# Which of the crystals of space group C2/m that contain tellurium comes closest to the wanted density

Among 8 crystals of space group C2/m that contain tellurium, one is sought whose density equals 6.389 g/cm³ to within 0.070 g/cm³. Candidates are calculated one by one with PBE in the unnamed plane-wave code. Known values of mean atomic mass for the candidates are listed below.

```
candidate   mean atomic mass (u)
GeSn2Te4                   117.2
NaTe2                       92.7
Bi2Te3                     160.2
Sb2Te4O                    110.0
SrIn2Te2S2                  90.9
Te                         127.6
Cd2TeSe5                    93.4
Sc2GeTe4                    96.1
```

The choice is guided by earlier results for crystals of space group C2/m that contain tellurium. In these, a higher mean atomic mass mostly accompanies a higher density. The first candidate is Sc2GeTe4. Its density comes out as 5.281 g/cm³. To raise the value, a candidate with a higher mean atomic mass is taken: Te, at 127.6 u. The result is 6.422 g/cm³. This crystal fulfils the condition. The search ends after two runs.